## Biaxial strain in the (100) plane and the minimum direct gap of YSc3B2N6 (Cm)

The biaxial strain in the (100) plane is sought at which the minimum direct gap of YSc3B2N6 (Cm) comes to 2.138 eV, to within 0.007 eV. Runs use PBEsol with VASP 6.6.1. The answer is limited to the computed settings, which are -3, -2, -1 and 0 %.

The first run, at 0 %, gives 2.275 eV. A value above the target at the end of the range leaves only one direction open. The run with -1 % comes next and gives 2.235 eV.

A straight line through the last two runs reaches the target at about -3.4 %. The nearest available setting, -3 %, gives 2.138 eV. This satisfies the tolerance. No more settings are tried.